Goal: find which of 11 films with (11-20) faces has a surface energy of 0.57 J/m², within 0.10 J/m². We calculate the surface energy one candidate at a time with PET-OMAD-S in UPET.

Below, the table gives each candidate with its mean nearest-neighbour distance from earlier calculations.

```
candidate          crystal structure   film  mean nearest-neighbour distance (Å)
NbN(11-20)                   WC type  4.4 Å                               2.0833
SnPbSeS(11-20)                   R3m  6.3 Å                               2.6607
MgCd3Te2S2(11-20)                R3m  4.3 Å                               2.5427
GaHgSbTe(11-20)                  R3m  4.4 Å                               2.6380
In4As3N(11-20)                   R3m  4.1 Å                               2.4024
MgSiN2(11-20)                   P3m1  6.2 Å                               1.7646
GeSiC2(11-20)                    R3m  4.8 Å                               1.6609
CaSi2(11-20)               CdI2 type  7.8 Å                               2.6051
TiNbC(11-20)                    P3m1  6.1 Å                               2.0540
IrRu(11-20)                     R-3m  4.1 Å                               2.5125
ScTaC2(11-20)                   R-3m  4.8 Å                               2.1576
```

For films with (11-20) faces, earlier results link a larger mean nearest-neighbour distance to a lower surface energy in most cases. That guides which candidate comes next. TiNbC(11-20) goes first, with a surface energy of 3.00 J/m². That is too high, so we move to a crystal with a larger mean nearest-neighbour distance: SnPbSeS(11-20), at 2.6607 Å. It gives 0.52 J/m². This crystal is the one the search looks for, so it stops here.